We search 12 crystals with the cubic perovskite structure for one with a band gap of 3.5 eV, within 0.2 eV. Each candidate is calculated in turn with HSE06 in VASP. Before these calculations, all structures had been relaxed with r2SCAN. The mean atomic mass is already known for every candidate and is listed below.

| candidate | mean atomic mass (u) |
|---|---|
| CsCdBr3 | 97.01 |
| KNiF3 | 30.96 |
| BaVO3 | 47.25 |
| SrSiO3 | 32.74 |
| ScAlO3 | 23.99 |
| SrHfO3 | 62.82 |
| LiNbO3 | 29.57 |
| HfPbO3 | 86.74 |
| RbHgF3 | 68.61 |
| KCdF3 | 41.70 |
| CsCdI3 | 125.20 |
| CsSnI3 | 126.46 |

In earlier results for crystals with the cubic perovskite structure, a higher mean atomic mass usually came with a smaller band gap. The search makes use of this. We start with CsSnI3, which gives 0.9 eV. Since the value is too low, we move to HfPbO3, which has a lower mean atomic mass (86.74 u). The result is 3.5 eV. This crystal meets the target of 3.5 eV, so the search stops after two runs.